### Finding a crystal with a chosen volume per atom among crystals of space group P2_1/c

We have 12 crystals of space group P2_1/c and want the one whose volume per atom is 26.629 Å³, give or take 0.500 Å³. Each candidate is calculated separately with PBEsol in VASP.

The mean atomic mass of each candidate, known in advance, is listed here.

| candidate | mean atomic mass (u) |
|---|---|
| CaLa2HfO6 | 59 |
| Na3LuF6 | 36 |
| BeInN | 46 |
| Na2PdF4 | 33 |
| MgVBiO5 | 46 |
| Pb2P2O7 | 53 |
| La2Se2O | 90 |
| AgP2 | 57 |
| MgPdTe4 | 107 |
| YScTi2O6 | 33 |
| ScNbO4 | 34 |
| RuAsS | 69 |

For crystals of space group P2_1/c, previous results suggest that the mean atomic mass and the volume per atom tend to rise together. So a candidate with a higher mean atomic mass is likely to have a larger volume per atom as well.

The calculation for MgVBiO5, the first candidate, gives 13.880 Å³. The result is below the target, so I moved to a crystal with a higher mean atomic mass, namely MgPdTe4 (107 u). That gives 26.354 Å³. So this crystal is the one, found after two runs.